A hunt through crystals of three elements for a given minimum direct gap

Which of 12 crystals of three elements has a minimum direct gap of 3.665 eV, within 0.100 eV? We calculate the minimum direct gap for one candidate at a time, with r2SCAN in GPAW 26.7.0. The atom positions and cell shapes come from an earlier relaxation with PBEsol.

For each candidate, the table shows its known mean atomic mass.

```json
[
  {"candidate": "GeSnO4", "structure": "Cmmm", "mean atomic mass (u)": 42.56},
  {"candidate": "Rb2TiCl6", "structure": "Fm-3m", "mean atomic mass (u)": 47.94},
  {"candidate": "K4SnS4", "structure": "P-43m", "mean atomic mass (u)": 44.82},
  {"candidate": "AlAgS2", "structure": "P3m1", "mean atomic mass (u)": 49.74},
  {"candidate": "Au3SbS3", "structure": "R3c", "mean atomic mass (u)": 115.55},
  {"candidate": "GaInP2", "structure": "P3m1", "mean atomic mass (u)": 61.62},
  {"candidate": "AlNO4", "structure": "P3_221", "mean atomic mass (u)": 17.50},
  {"candidate": "ZnCd2Te3", "structure": "I-4m2", "mean atomic mass (u)": 112.17},
  {"candidate": "AlGa2N3", "structure": "R3", "mean atomic mass (u)": 34.74},
  {"candidate": "AlBiO3", "structure": "R3c", "mean atomic mass (u)": 56.79},
  {"candidate": "RbNaO", "structure": "P4/nmm", "mean atomic mass (u)": 41.49},
  {"candidate": "AlGaO3", "structure": "R3m", "mean atomic mass (u)": 28.94}
]
```

Earlier results give a useful hint, at least for crystals of three elements. The mean atomic masses and minimum direct gaps mostly move in opposite directions. So a candidate with a higher mean atomic mass likely has a smaller minimum direct gap.

GaInP2 comes first. It gives 1.095 eV.

The result is below the target. We turn to a crystal with a lower mean atomic mass: AlNO4, at 17.50 u. Its result is 6.526 eV.

Draw a straight line through the last two points. It reaches the target at a mean atomic mass of roughly 40.74 u. RbNaO, at 41.49 u, is the closest match left. It gives 1.443 eV.

A linear estimate points to a mean atomic mass near 31.00 u. The nearest remaining candidate is AlGaO3, with 28.94 u. Its result is 3.681 eV.

This crystal is the one that was sought, and the search stops.